The search described below seeks the biaxial strain in the (11-20) plane at which Mg2Zn3Cd3O8 (P3m1) has a density of 5.14 g/cm³, within 0.01 g/cm³, with every run done with SevenNet-0 in SevenNet 0.13.0. Runs are available at -1.2, 0, +1.2 and +2.4 % and at no other settings, which means the setting in question can only be one of these.

Starting at -1.2 %, the calculation gives 5.31 g/cm³.

It is known that stretching a crystal usually lowers its density. With the current value too high, this pointed the search toward 0 %, and the run there gave 5.26 g/cm³.

From a straight line through the last two runs, the target should be reached at about +2.9 %. The next run is therefore made at +2.4 %, the nearest setting available, and gives 5.15 g/cm³.

This lies within the tolerance, so the search ends here after three runs.